# The mean nearest-neighbour distance of MgGeN2 (Pna2_1) as the thickness of a film with (100) faces is varied

The task is to find the thickness of a film with (100) faces at which MgGeN2 (Pna2_1) has a mean nearest-neighbour distance of 1.863 Å, to within 0.002 Å, using calculations with LDA in VASP 6.6.1. Only 5.5, 8.2, 10.9 and 13.7 Å are available as settings for the runs, and any answer must be chosen from among them.

The first calculation, at 5.5 Å, yields 1.813 Å. Run one took an extreme setting and fell short. Settings on one side are all that is left. Trying 10.9 Å gives 1.853 Å. Since the last step helped but fell short, we take a further step to 13.7 Å. The result is 1.862 Å. This meets the target of 1.863 Å within the tolerance, and the search is complete.